Picking a crystal by its volume per atom from among crystals that contain hafnium

Using PBEsol in the unnamed code, I searched 12 crystals that contain hafnium for a volume per atom of 19.298 Å³, within 0.400 Å³, one calculation at a time. Here is the mean atomic mass of each candidate, known in advance:

| candidate | structure | mean atomic mass (u) |
|---|---|---|
| LaHfNO2 | Pmma | 72.68 |
| HfSiGe2O8 | P3m1 | 39.99 |
| HfNb2WO8 | Cmm2 | 56.34 |
| Hf2NbN | Cmmm | 115.97 |
| Zr3HfO8 | Pm-3m | 48.35 |
| HfNb | Cm | 135.70 |
| KEuHfCrO6 | F-43m | 51.75 |
| HfTe | WC type | 153.05 |
| HfPtRuSi2 | I-4m2 | 106.16 |
| NaHf2BiO6 | R3 | 68.49 |
| HfNbC2 | R-3m | 73.85 |
| ZrHfSi2O8 | I-4 | 37.82 |

In earlier results for crystals that contain hafnium, a higher mean atomic mass is mostly paired with a larger volume per atom. I used that pattern to decide which candidate to try.

First up is ZrHfSi2O8, with a volume per atom of 9.719 Å³.

Falling short of the target, I turned to a crystal with a higher mean atomic mass, Hf2NbN at 115.97 u. It gives 16.034 Å³.

Since the value is too low, I chose HfTe, with a mean atomic mass of 153.05 u, which is higher. The result is 22.675 Å³.

Fitting a straight line to the last two results suggests a mean atomic mass of about 134.19 u. The nearest remaining candidate, HfNb with 135.70 u, gives 19.398 Å³.

HfNb meets the target with 19.398 Å³, after four runs.